### Screening crystals of space group Pm that contain oxygen by minimum direct gap

To find which of 12 crystals of space group Pm that contain oxygen reaches a minimum direct gap of 3.63 eV (within 0.10 eV), I calculated candidates one after the other using PBEsol in Quantum ESPRESSO 7.5. From calculations done before, the formation energy of each candidate is as follows:

| candidate | formation energy (eV/atom) |
|---|---|
| CdSnH2O4 | -1.3658 |
| CrCuSO | -0.8259 |
| Na5In3O4 | -1.0321 |
| RbLiH2O2 | -1.4047 |
| K2TaNbO6 | -2.6857 |
| Cs2PNO6 | -1.6093 |
| Ca2TeSeO6 | -1.8915 |
| Sr2TeSeO6 | -1.9423 |
| Ba2TeSeO6 | -1.9384 |
| ZrMoO5 | -2.5339 |
| NaLiSc2Hf4O12 | -3.3169 |
| Li2TeH2O | -0.9458 |

Among crystals of space group Pm that contain oxygen, a higher formation energy has mostly gone with a smaller minimum direct gap in earlier results. That steered which candidate I picked next.

I started with Na5In3O4, which gave 1.07 eV. The value was below the target. Going to a lower formation energy meant ZrMoO5, at -2.5339 eV/atom, which gave 1.13 eV. With the result too low, NaLiSc2Hf4O12 came next because of its lower formation energy (-3.3169 eV/atom). It gave 4.07 eV. The value was above the target. Going to a higher formation energy meant K2TaNbO6, at -2.6857 eV/atom, which gave 2.19 eV. Unfortunately, the search ended without finding it. What the results and the search rule point to is a formation energy between -3.3169 eV/atom and -2.6857 eV/atom, and there is no untested candidate left in that range. The closest value was that of NaLiSc2Hf4O12, at 4.07 eV.